Our goal is a surface energy of 1.12 J/m² for HfO2 (P2_1/c), within 0.01 J/m², and the setting we can change is the thickness of a film with (001) faces. We find it by running PBE calculations in the unnamed plane-wave code. To answer this, we work with a short list of settings: 5.3, 7.9, 10.6 and 13.2 Å. No other settings can be used for the runs.

To start, we run the calculation at 13.2 Å. It gives 1.38 J/m². A value that is too high at an extreme setting narrows the search a good deal: only the settings on one side are left. Following this, we move on to 7.9 Å. The calculation gives 1.23 J/m².

That step helped, but the target is still ahead. We continue in the same direction to 5.3 Å, which gives 1.12 J/m². That result lies within the tolerance, and we can stop here. The search took three runs.